Our question is which of 14 phosphorus-doped crystals that contain sulfur has a substitution energy equal to 2.184 eV, within a tolerance of 0.050 eV. We answer it by calculating one candidate at a time, with PET-OMat-S+D3(BJ) in UPET. We start from earlier calculations, which provide the change in volume per atom of each candidate. The following table summarizes them.

\begin{tabular}{lrrr}
\hline
candidate & crystal structure & defect & change in volume (\%) \\
\hline
Zn2SeS & P6\_3mc & P-doped, cell of 32 atoms & 0.48 \\
MoS2 & P6\_3/mmc & P-doped, +1.5\% biaxial strain in the (0001) plane, cell of 24 atoms & -0.56 \\
Al2SeS & P-6m2 & P-doped, cell of 32 atoms & 0.27 \\
WS2 & P6\_3/mmc & P-doped, cell of 24 atoms & -0.35 \\
AlInS3 & R3c & P-doped, cell of 30 atoms & 0.63 \\
Hf2Se3S & P3m1 & P-doped, cell of 24 atoms & -0.52 \\
Al3Ga5Se4S4 & P3m1 & P-doped, cell of 48 atoms & -0.06 \\
Zn3Cd2SeS4 & R3m & P-doped, cell of 30 atoms & 0.43 \\
HfSn2SeS5 & P3m1 & P-doped, cell of 36 atoms & -0.33 \\
MgCd2S3 & P3m1 & P-doped, cell of 24 atoms & 0.91 \\
ZrHfTiS6 & P3m1 & P-doped, cell of 36 atoms & -0.30 \\
ZrS2 & CdI2 type & P-doped, cell of 27 atoms & -0.15 \\
HfSn4Se3S7 & Cm & P-doped, cell of 30 atoms & -1.09 \\
ZrTiSeS3 & P3m1 & P-doped, cell of 24 atoms & -1.15 \\
\hline
\end{tabular}

Earlier results for phosphorus-doped crystals that contain sulfur show that those with a larger change in volume per atom mostly have a higher substitution energy. We use this trend to guide our choice.

A first calculation is made for P-doped HfSn4Se3S7. The result is 1.650 eV. The result lies below the target. We therefore turn to P-doped WS2, which has a larger change in volume per atom of −0.35 %, and obtain 1.507 eV. This is a step in the wrong direction, although the rule of thumb suggested otherwise. The change in volume per atom is clearly not all that counts, as the case of P-doped WS2 shows. We are below the target, so we look for a larger change in volume per atom. The choice falls on P-doped Zn2SeS, with 0.48 %, which gives 1.997 eV. A linear estimate from the last two results suggests a change in volume per atom of roughly 0.80 %. Among those left, P-doped MgCd2S3 is the nearest, at 0.91 %. Its result is 3.080 eV. Assuming a straight line through the two most recent points, the target should correspond to a change in volume per atom of about 0.55 %. We therefore calculate P-doped AlInS3, whose change in volume per atom of 0.63 % is closest, and obtain 2.187 eV. This crystal therefore meets the target of 2.184 eV, and the search is complete. It took five runs.